Choosing a crystal with a set minimum optical phonon frequency from a group of crystals of space group I4_1/a

Among 8 crystals of space group I4_1/a, the aim was to find one with a minimum optical phonon frequency of 69.8 cm⁻¹, within 4.0 cm⁻¹. Each candidate was calculated separately with PBEsol in VASP.

From earlier calculations, the bulk modulus of every candidate was already known. These values are listed below.

```
candidate  bulk modulus (GPa)
BaWO4                   63.10
TlTcO4                  24.51
CaWO4                   81.51
SrMoO4                  72.00
SnSiO4                 205.14
SrWO4                   71.59
BiPO4                  149.91
HfSiO4                 256.87
```

The choice was guided by earlier results for crystals of space group I4_1/a, in which a higher bulk modulus was mostly found together with a higher minimum optical phonon frequency.

The search began with TlTcO4. Its minimum optical phonon frequency came out as 41.1 cm⁻¹.

This was too low, so a crystal with a higher bulk modulus was chosen next: CaWO4, whose bulk modulus was 81.51 GPa. It gave 72.9 cm⁻¹.

This was the crystal that was being looked for, so the search ended.